The aim is a crystal among 12 crystals that contain nitrogen whose effective electron mass is 0.729 mₑ, within 0.020 mₑ. The effective electron mass is obtained with LDA in SIESTA 5.4.2 for one candidate after another. Before these calculations, all structures had been relaxed with rev-vdW-DF2.

Earlier calculations give the band gap for every candidate, as listed below.

<table>
<tr><th>candidate</th><th>structure</th><th>band gap (eV)</th></tr>
<tr><td>BN</td><td>P-6m2</td><td>4.17</td></tr>
<tr><td>B2SbN3</td><td>C2/m</td><td>0.57</td></tr>
<tr><td>AlB3PN3</td><td>Imm2</td><td>1.04</td></tr>
<tr><td>AlB3P2N2</td><td>P3m1</td><td>0.62</td></tr>
<tr><td>AlB5P3N3</td><td>P-6m2</td><td>0.55</td></tr>
<tr><td>InB7N8</td><td>Cmm2</td><td>2.50</td></tr>
<tr><td>AlB3SbN3</td><td>Imm2</td><td>0.63</td></tr>
<tr><td>GaB3P2N2</td><td>P3m1</td><td>0.62</td></tr>
<tr><td>AlB3As2N2</td><td>Pmm2</td><td>0.36</td></tr>
<tr><td>InB5N6</td><td>Cm</td><td>2.34</td></tr>
<tr><td>GaB5P3N3</td><td>P-6m2</td><td>0.59</td></tr>
<tr><td>AlB3AsN3</td><td>Imm2</td><td>0.97</td></tr>
</table>

The choice among crystals that contain nitrogen is guided by earlier results. Within crystals that contain nitrogen, a larger band gap mostly comes with a larger effective electron mass. A first calculation for BN yields 0.836 mₑ. The target lies below this value, so InB7N8, at a smaller band gap of 2.50 eV, is calculated next: 0.716 mₑ. This is the crystal that was looked for, and the search ends.